At which strain along [001] under uniaxial stress does the band gap of LaAlO3 (I4/mcm) reach 5.818 eV, within 0.020 eV? We answered this with calculations using PBE0@PBE in GPAW 26.7.0. All structures were relaxed with PBE before these calculations. Calculations are available only at 0, +1, +2 and +3 %, so the answer is limited to these settings.

We started at 0 %, which gives 5.944 eV. With the first run at an extreme setting giving too high a value, there was only one way to go, and +2 % was run next, giving 5.675 eV. By a linear estimate from the last two results the target lies near +0.9 %, so the next run was at +1 %, the closest available, giving 5.804 eV. The result falls within the tolerance, so no further runs are needed. In total the search took three runs.